Searching among crystals that contain oxygen for a crystal with a chosen minimum direct gap

Among 9 crystals that contain oxygen, one with a minimum direct gap of 2.005 eV within 0.090 eV is sought. The calculations use r2SCAN in GPAW, one candidate at a time.

Earlier calculations already provide formation energy for all candidates, summarised in this table.

```
candidate           formation energy (eV/atom)
TiC3O8 (C2)                             -1.468
Hf2SiSnO8 (I-4m2)                       -2.956
CaHfPb2O6 (P4mm)                        -2.257
ZnSiO3 (R-3c)                           -2.079
TaPb2BiO6 (Pmm2)                        -1.816
CaLaAgTeO6 (F-43m)                      -1.937
ZrSiGeO6 (P2)                           -2.664
Rb4SiO4 (P-1)                           -2.122
LaAl2BiO6 (P-3m1)                       -2.660
```

For crystals that contain oxygen, earlier results indicate that minimum direct gap mostly falls where formation energy is higher. The search uses this to pick candidates.

1. For the first candidate, ZrSiGeO6, the minimum direct gap comes out at 5.302 eV.
2. Too high. Next is TaPb2BiO6, whose formation energy of -1.816 eV/atom is higher, with a result of 1.963 eV.

This crystal is the one that was looked for, and the search ends here.